Which of 11 crystals that contain sulfur has a mean nearest-neighbour distance of 2.4577 Å, within 0.0200 Å? The mean nearest-neighbour distance is calculated for one candidate at a time, with CHGNet 0.3.0 in the chgnet package.

The mean atomic mass of each candidate is already known. It is listed below.

| candidate | mean atomic mass (u) |
|---|---|
| HfSnS4 (Cmmm) | 70.9 |
| Mg2SeS (P4/mmm) | 39.9 |
| PbS (rock salt) | 119.6 |
| HgS (rock salt) | 116.3 |
| CdPbS2 (P3m1) | 95.9 |
| Cd6TeSe2S3 (P31m) | 88.0 |
| Ge2TeS (P4/mmm) | 76.2 |
| MgS (P6_3mc) | 28.2 |
| Ta4MnS8 (P6_3/mmc) | 79.6 |
| CdZnS2 (P3m1) | 60.5 |
| Sn3Se2S (P-3m1) | 91.0 |

In crystals that contain sulfur, the mean atomic mass and the mean nearest-neighbour distance mostly rise together, as earlier results show. Those with a higher mean atomic mass thus tend to have a larger mean nearest-neighbour distance. This guided the search.

PbS is calculated first. Its mean nearest-neighbour distance comes out as 3.0057 Å. The value is too high. The search moves to a lower mean atomic mass. Mg2SeS, with 39.9 u, gives 2.6748 Å. This lies above the target. A lower mean atomic mass is needed. MgS has 28.2 u and gives 2.4642 Å. The crystal meets the condition. The search took three runs.